This search concerns Co2Ge (P6_3/mmc). We want its density of states near the Fermi level to come to 0.95 states/eV per atom, within 0.01 states/eV per atom, by choosing the pressure. Each setting is calculated with rev-vdW-DF2 in CP2K 2026.2. Settings in between cannot be run. The allowed settings are 0, 5, 10 and 20 GPa.

We begin with 0 GPa. This gives 1.08 states/eV per atom.

The first run was made at an extreme setting. Its result was too high. That leaves only the settings on one side. The next choice is 10 GPa, which gives 1.00 states/eV per atom.

The last two runs give a linear estimate of about 16.2 GPa. The nearest available setting is 20 GPa. There we get 0.95 states/eV per atom.

This result matches 0.95 states/eV per atom within the tolerance. So the search is complete.